### Finding the share of S replaced by P at which Nb2CS2 (sheet) reaches a target film height

Finding the share of S replaced by P at which the film height of Nb2CS2 (sheet) is 5.633 Å, within 0.006 Å, took several PBEsol calculations in VASP 6.6.1, which I describe below. Bear in mind that the calculations can be set up at 0, 7.14, 12.5 and 25 % and at no other settings.

The first run, at 25 %, gave 5.752 Å. Since the starting run sat at the extreme end of the range and its result was already too high, the search could only move the other way. I tried 12.5 % next and got 5.737 Å. This was in the right direction but still short, so I continued to 7.14 % and got 5.736 Å. That step went the right way but not far enough, so I went further on to 0 %, which gave 5.636 Å. Since this lies within the tolerance, the search was complete after four runs.